**Screening crystals of three elements for a target effective hole mass**

Among 15 crystals of three elements, the search looks for an effective hole mass of 0.61 mₑ, within 0.09 mₑ. Each candidate is calculated in turn with LAK in VASP 6.6.1.

Candidates and their band gap, known from earlier calculations:

| candidate | structure | band gap (eV) |
|---|---|---|
| GaAlAs2 | P-4m2 | 1.7 |
| NbBiO4 | I4_1/amd | 3.4 |
| ScTaO4 | Cmmm | 3.1 |
| Y2SeO2 | P-3m1 | 2.8 |
| Al6P5N | P31m | 2.3 |
| HfGeO4 | R-3m | 2.2 |
| Bi2SeO2 | I4/mmm | 0.9 |
| ScAsO4 | Cmmm | 1.6 |
| BaTiO3 | P3m1 | 2.4 |
| V2MoO8 | Cmm2 | 1.2 |
| GaInN2 | P-4m2 | 0.8 |
| CsZnSb | P-6m2 | 0.7 |
| CsSrH3 | cubic perovskite | 3.3 |
| LaAlO3 | R-3c | 4.5 |
| B3SbO6 | C2 | 4.5 |

Guide for crystals of three elements, from earlier results: a larger band gap mostly comes with a larger effective hole mass.

For BaTiO3, the first candidate, the result is 3.38 mₑ.

Too high, so next is CsZnSb, with its smaller band gap (0.7 eV). It comes out at 0.13 mₑ.

On a straight line through the last two points, the target lies near a band gap of 1.0 eV. Bi2SeO2 (0.9 eV) is nearest and yields 0.56 mₑ.

That matches the target of 0.61 mₑ, so this is the crystal sought. The search ends after three runs.